Searching crystals of space group P4/mmm that contain nitrogen for a target elastic constant C44

Among 16 crystals of space group P4/mmm that contain nitrogen, we seek one with an elastic constant C44 of 108.23 GPa, allowing a deviation of 6.00 GPa. Each candidate is calculated separately with PBEsol, using VASP. Values of the formation energy for all candidates, taken from earlier calculations, appear in the following table.

| candidate | formation energy (eV/atom) |
|---|---|
| HfTiN2 | −1.93 |
| Sc2InBN4 | −0.60 |
| YSc5N6 | −2.01 |
| ZrSiCN | −0.46 |
| TaPbNO2 | −1.63 |
| AgAu2N | 0.74 |
| RbN3 | −0.23 |
| MgZr2N3Cl | −1.55 |
| ScBN2 | −0.08 |
| TiMoN2 | −1.13 |
| CaMg2PN | −0.89 |
| In2AgN | 0.71 |
| ZrMoCN | −0.84 |
| Sc5InN6 | −1.70 |
| HfRuN2 | −0.77 |
| Nb2CN | −0.94 |

Among crystals of space group P4/mmm that contain nitrogen, earlier results indicate that a higher formation energy mostly goes with a lower elastic constant C44, so the search was steered by the formation energy of each candidate.

A first calculation, for ZrSiCN, returns 101.80 GPa. The value falls short, so Sc2InBN4 is calculated next, as its formation energy of −0.60 eV/atom is lower. This gives 65.47 GPa. With Sc2InBN4, the result moved the wrong way despite the rule of thumb, so other factors besides the formation energy play a part. The search is continued. Since the value lies below the target, the search moves to a lower formation energy and takes TiMoN2 (−1.13 eV/atom), which yields 105.59 GPa. That result matches the target of 108.23 GPa, so this crystal is the one that was sought.